The aim of this search is to find the shear strain between [010] and [100] at which the volume per atom of TaI2Cl2 (Immm) reaches 29.644 Å³, within 0.008 Å³. The question is answered with rev-vdW-DF2 calculations in VASP. Runs can be carried out only at 0, +2.25, +4.5 and +6.75 %, so the answer has to be found among these settings.

The initial run is made at 0 % and gives 29.865 Å³.

The search began at one of the two extreme settings, and the value obtained there was too high. This leaves only the settings on a single side as options, and +4.5 % was run next. It gave 29.663 Å³.

The last step went in the right direction but not far enough, so the next run is made further on, at +6.75 %. It gives 29.644 Å³.

This result lies close enough to the target, so no further runs are needed.